An entropy at 298 K of 28.76 J/(K·mol of atoms), to within 0.40 J/(K·mol of atoms), is sought among 11 crystals of space group Pm-3m that contain phosphorus. Each candidate in turn is calculated with PBEsol in VASP 6.6.1.

For each candidate, the volume per atom is already known from previous calculations and is tabulated below.

| candidate | volume per atom (Å³) |
|---|---|
| La4P3S | 26.11 |
| Y4PS3 | 20.74 |
| Sc4As3P | 19.44 |
| Y4Sb3P | 27.07 |
| Y4AsP3 | 22.43 |
| La4SbP3 | 28.49 |
| La4P3Se | 26.77 |
| La4Sb3P | 31.92 |
| Y4As3P | 23.32 |
| Sc4Sb3P | 23.00 |
| Zr4PN3 | 13.45 |

For crystals of space group Pm-3m that contain phosphorus, previous results indicate that the volume per atom and the entropy at 298 K tend to rise together, a larger volume per atom mostly accompanying a higher entropy at 298 K. The next candidate is chosen with this in mind. The search starts with La4P3S, which gives 33.01 J/(K·mol of atoms). Since the result exceeds the target, Y4AsP3 is chosen next for its smaller volume per atom of 22.43 Å³. Its value is 28.95 J/(K·mol of atoms). This crystal matches the target within the tolerance and is the one sought.